This exercise finds the strain along [010] under uniaxial stress giving Al3GaAs2P2 (Pm) a band gap of 1.317 eV, within 0.020 eV. All runs are PBEsol calculations in ABINIT. The choice of settings is limited to -4.5, -3, -1.5 and 0 %.

Starting at -4.5 % gives 0.851 eV. The first result, taken at an end of the range, was too low. This leaves only one direction open. Running with -1.5 % gives 1.180 eV.

The linear estimate from the last two runs is about -0.3 %. We use the closest setting, 0 %, and get 1.318 eV. The deviation from the target of 1.317 eV is within the tolerance, so no further runs are needed.